A crystal with a set density among crystals that contain silicon

Which of 12 crystals that contain silicon has a density of 3.1 g/cm³, within 0.2 g/cm³? The density is calculated for one candidate at a time, with PBE in GPAW. The table lists the mean atomic mass of all candidates, known beforehand.

```json
[
  {"candidate": "HfNiSi2 (Pmma)", "mean atomic mass (u)": 73.3},
  {"candidate": "SiAs2O5 (Cmc2_1)", "mean atomic mass (u)": 32.2},
  {"candidate": "Ru4SiGe (P-6)", "mean atomic mass (u)": 84.2},
  {"candidate": "SiPb (I-4m2)", "mean atomic mass (u)": 117.6},
  {"candidate": "SiGe2C (P3m1)", "mean atomic mass (u)": 46.3},
  {"candidate": "Si8SnC3 (Cm)", "mean atomic mass (u)": 31.6},
  {"candidate": "MgSiP2 (I-42d)", "mean atomic mass (u)": 28.6},
  {"candidate": "Ni2SiGe (Pmn2_1)", "mean atomic mass (u)": 54.5},
  {"candidate": "Co4SiGe (P-6m2)", "mean atomic mass (u)": 56.1},
  {"candidate": "Si4GeSnC4 (Cm)", "mean atomic mass (u)": 35.2},
  {"candidate": "Si6GeC5 (Cm)", "mean atomic mass (u)": 25.1},
  {"candidate": "Ti3SiB2 (P6_3/mmc)", "mean atomic mass (u)": 32.2}
]
```

Known trend for crystals that contain silicon: mean atomic mass and density mostly rise together. The choice of candidates follows this.

MgSiP2 is calculated first. It gives 2.2 g/cm³. Too low. So the next pick has a higher mean atomic mass. Si4GeSnC4, with 35.2 u, gives 4.4 g/cm³. Linear estimate from the last two results: mean atomic mass of about 31.3 u. Nearest remaining candidate: Si8SnC3, 31.6 u. Result: 3.0 g/cm³. The target was 3.1 g/cm³. This crystal meets it. No further candidates are needed.